Selection by lattice parameter a within a set of crystals with the wurtzite structure

The goal is to find, among 11 crystals with the wurtzite structure, a crystal with a lattice parameter a of 3.1256 Å. A deviation of 0.0600 Å is accepted. The lattice parameter a of each candidate is computed separately with PET-MAD-S 1.6 in UPET. For every candidate, the mean atomic mass is known in advance. It is listed below.

```json
[
  {"candidate": "ZnO", "mean atomic mass (u)": 41},
  {"candidate": "LiF", "mean atomic mass (u)": 13},
  {"candidate": "CdSe", "mean atomic mass (u)": 96},
  {"candidate": "LaTe", "mean atomic mass (u)": 133},
  {"candidate": "CdS", "mean atomic mass (u)": 72},
  {"candidate": "SiGe", "mean atomic mass (u)": 50},
  {"candidate": "LiBr", "mean atomic mass (u)": 43},
  {"candidate": "CdTe", "mean atomic mass (u)": 120},
  {"candidate": "InAs", "mean atomic mass (u)": 95},
  {"candidate": "WAs", "mean atomic mass (u)": 129},
  {"candidate": "CuCl", "mean atomic mass (u)": 49}
]
```

For crystals with the wurtzite structure, earlier results link the mean atomic mass and the lattice parameter a. Where the mean atomic mass is higher, the lattice parameter a is mostly larger. This guides the selection.

The calculation for InAs comes first. It yields 4.3036 Å.

The result exceeds the target. So we choose LiF, whose mean atomic mass is lower at 13 u. Its result is 3.1009 Å.

This crystal fulfils the target of 3.1256 Å. The search is complete.